The objective was a strain normal to the plane of 1.390 % (tolerance 0.300 %) for BaSi2 (P4_332), adjusted through the biaxial strain in the (001) plane. Runs were done in SevenNet 0.13.0 with SevenNet-0. The available runs covered -1.5, -0.75, +0.75 and +1.5 %, and nothing in between or beyond.

Run one was done at +0.75 % and gave -1.528 %. It was known that a crystal that is stretched in a plane usually gets thinner across it. As the current value was too low, the search moved to -0.75 %, which gave 1.447 %. This was within the tolerance, and the search ended after two runs. By interpolating between the runs, 1.390 % itself corresponded to roughly -0.721 %.